Task: tune the pressure until CoSi2 (fluorite) has a density of 5.170 g/cm³, within 0.008 g/cm³. All runs are PET-OMAD-S in UPET 0.3.1. The available settings are limited to 0, 1.5, 3, 4.5 and 6 GPa, and the answer must be sought among these.

The first run, at 1.5 GPa, gives 5.136 g/cm³.
With the value too low and knowing that pressure raises the density, we step over to 4.5 GPa. That run gives 5.214 g/cm³.
The linear estimate says about 2.8 GPa. We ran the nearest available setting, 3 GPa, and got 5.174 g/cm³.
That matches 5.170 g/cm³ within the tolerance. Search finished.